## Tuning the lattice parameter c of WMoN2 (P3m1) by pressure

At which pressure the lattice parameter c of WMoN2 (P3m1) reaches 11.510 Å, within 0.003 Å, is determined below by a series of PET-MAD-S 1.6 calculations in UPET. The available runs are restricted to the settings 0, 2, 4 and 6 GPa.

Starting at 6 GPa, the calculation returns 11.443 Å. The last value was too low. Because pressure usually shortens the lattice parameters, the search continued at 2 GPa, where the value is 11.486 Å. A linear estimate from the last two runs places the target near -0.2 GPa. The closest setting available, 0 GPa, yields 11.509 Å. With this result the target of 11.510 Å is met within the tolerance, and the search ends.